Which of 15 crystals of four elements has an elastic constant C11 of 445 GPa, within 10 GPa? To find out, we calculate the elastic constant C11 with PBE+D3(BJ) in VASP 6.6.1, one candidate at a time.

The mean nearest-neighbour distance of every candidate is known from previous calculations. Here they are:

| candidate | structure | mean nearest-neighbour distance (Å) |
|---|---|---|
| ScAsTe2Se | R3m | 2.777 |
| Ca2H2BrCl | P4mm | 2.504 |
| GaIn3Se2S2 | P3m1 | 2.556 |
| InBAsN | P-6m2 | 2.013 |
| HfSnSe3S | P3m1 | 2.653 |
| ZrHfSe3S | P3m1 | 2.632 |
| BiSbTe2Se | R3m | 3.018 |
| Al4TeSe2S | P3m1 | 2.471 |
| BiSbI3Cl3 | P3 | 2.830 |
| Ga3InTe2Se2 | P3m1 | 2.580 |
| AlBPN | P-6m2 | 1.825 |
| Ga4Te2SeS | P3m1 | 2.494 |
| TaNbW2Se8 | P-6m2 | 2.564 |
| GaBAsN | P-6m2 | 1.901 |
| AlBAsN | P-6m2 | 1.878 |

Previous results give us a rule of thumb for crystals of four elements. When their mean nearest-neighbour distance is larger, their elastic constant C11 is mostly lower, and this guides the choice. ZrHfSe3S goes first, and its elastic constant C11 comes out at 121 GPa. The result is below the target, so we turn to a crystal with a smaller mean nearest-neighbour distance, namely AlBPN (1.825 Å), which gives 441 GPa. That settles it: this crystal is the one we were after.